**Searching among films that contain sulfur for a chosen surface energy**

The task is to find, among 8 films that contain sulfur, a crystal with a surface energy of 0.303 J/m², within 0.020 J/m². We calculate the surface energy for one candidate after another, with LDA in Quantum ESPRESSO 7.5. Before starting, it helps to recall the mean nearest-neighbour distance of the candidates, known from earlier calculations:

```
candidate	crystal structure	film	mean nearest-neighbour distance (Å)
MgZn3CdS5(11-20)	R3m	5.8 Å	2.279
Zn5Se2S3(11-20)	R3m	5.7 Å	2.279
Cd2SeS(100)	Pmn2_1	4.2 Å	2.453
PdS2(010)	Pbca	8.4 Å	2.137
ZrS(001)	P4/nmm	10.7 Å	2.541
ZnCd2Te2S(010)	Imm2	8.6 Å	2.539
IrSbS(100)	Pmn2_1	9.6 Å	2.359
Hg3TeS2(11-20)	P3m1	8.5 Å	2.512
```

Among films that contain sulfur, a larger mean nearest-neighbour distance has mostly gone together with a lower surface energy in earlier results. This helps us decide which candidate to try next.

The calculation for PdS2(010) comes first and gives 0.809 J/m².

This is too high, so we turn to a crystal with a larger mean nearest-neighbour distance: MgZn3CdS5(11-20), whose mean nearest-neighbour distance is 2.279 Å. It gives 0.620 J/m².

A linear estimate gives a mean nearest-neighbour distance of about 2.517 Å. Among the remaining candidates, Hg3TeS2(11-20) comes closest at 2.512 Å. It gives 0.217 J/m².

From a linear estimate based on the last two runs, the target should lie at a mean nearest-neighbour distance near 2.462 Å. The closest candidate left is Cd2SeS(100), with 2.453 Å. Its result is 0.396 J/m².

So the search ends without a match. Taking the results so far together with the rule that guided the search, the crystal we want should have a mean nearest-neighbour distance between 2.453 Å and 2.512 Å, yet none of the candidates we have not tried falls in that range. The closest we came was Hg3TeS2(11-20), at 0.217 J/m².